At which shear strain between [11-20] and [1-100] does KNbO3 (R3m) reach a band gap of 2.745 eV, within 0.005 eV? This is answered with r2SCAN calculations in the unnamed code. Only the settings 0, +0.75, +1.5 and +2.25 % are available for calculation.

Run 1 is at +0.75 % and gives 2.711 eV. The value is too low. The direction is not yet known, so a further run is made at +1.5 %. It yields 2.676 eV. A linear estimate gives about +0.02 %. The nearest setting that can be used is 0 %. It gives 2.743 eV. The target is met within the tolerance. The search ends with this run.

The table below summarizes the runs described above in their original sequence.

| strain (%) | band gap (eV) |
|---|---|
| 0.75 | 2.711 |
| 1.5 | 2.676 |
| 0 | 2.743 |